To find a crystal among 10 crystals that contain molybdenum whose formation energy equals -0.281 eV/atom within 0.040 eV/atom, we calculated the formation energy candidate by candidate using r2SCAN in GPAW.

The known values of the mean atomic mass for the candidates are collected in the following table.

\begin{tabular}{lrr}
\hline
candidate & structure & mean atomic mass (u) \\
\hline
PtWMoSi3 & Amm2 & 93 \\
Ti2MoCN2 & P-3m1 & 39 \\
ZrTi2MoC4 & C2/m & 41 \\
W3Mo5N8 & P-6m2 & 71 \\
VMoGe4 & Pmc2\_1 & 73 \\
HfMoN2 & P-6 & 76 \\
WMoN2 & Amm2 & 77 \\
NbVMo2O8 & P2/m & 39 \\
AlPtMo6 & Pm-3 & 100 \\
MoN & WC type & 55 \\
\hline
\end{tabular}

Earlier results for crystals that contain molybdenum link a higher mean atomic mass to a higher formation energy in most cases, and this tendency served as a guide in choosing among them.

1. The first candidate, AlPtMo6, gives a formation energy of -0.192 eV/atom.
2. As the value lies above the target, the search continued with PtWMoSi3, which has a lower mean atomic mass of 93 u and gives -0.040 eV/atom.
3. The result for PtWMoSi3 did not follow the expected trend and moved away from the target, a reminder that the mean atomic mass is not all that matters. The search went on from there. As the value lies above the target, the search continued with HfMoN2, which has a lower mean atomic mass of 76 u and gives -1.170 eV/atom.
4. As the value lies below the target, the search continued with WMoN2, which has a higher mean atomic mass of 77 u and gives -0.306 eV/atom.

The crystal thus meets the target of -0.281 eV/atom within the tolerance and is the one the search was aimed at.